For Ca2N (R-3m), the pressure is varied until the mean nearest-neighbour distance comes to 2.390 Å within 0.002 Å, with each run calculated by MS2 in VASP 6.6.1. For now, the runs are limited to the settings 0, 1.5, 3 and 4.5 GPa.

At 0 GPa, the first result is 2.436 Å. So far the result is too high. It is known that pressure usually brings the atoms closer together. Following this, the search moves to 3 GPa and obtains 2.404 Å. Next, 4.5 GPa is chosen as the setting nearest to 4.3 GPa, where a straight line through the last two runs meets the target. It gives 2.390 Å. This lies within the tolerance, so the search ends here.